## Finding the isotropic strain that gives ZnCu (CsCl type) a target shortest interatomic distance

To find the isotropic strain that brings the shortest interatomic distance of ZnCu (CsCl type) to 2.467 Å (within 0.005 Å), I ran a series of PBEsol calculations in the unnamed code. My runs are limited to -2.5, -2, -1.5, -1, -0.5, 0, +0.5, +1, +1.5, +2, +2.5 and +3 %, with nothing in between.

My first run was at +1.5 %, which gives 2.557 Å. The result so far is too high, and stretching the lattice lengthens the bonds. That points to 0 %, and the run there gave 2.519 Å. Linearly, the last two runs point to about -2.05 %. I used -2 %, the nearest available setting, which comes out at 2.468 Å. This is close enough to 2.467 Å, so no further runs were needed.

If it helps, all the runs mentioned above are collected below, oldest first.

| strain (%) | shortest distance (Å) |
|---|---|
| 1.5 | 2.557 |
| 0 | 2.519 |
| -2 | 2.468 |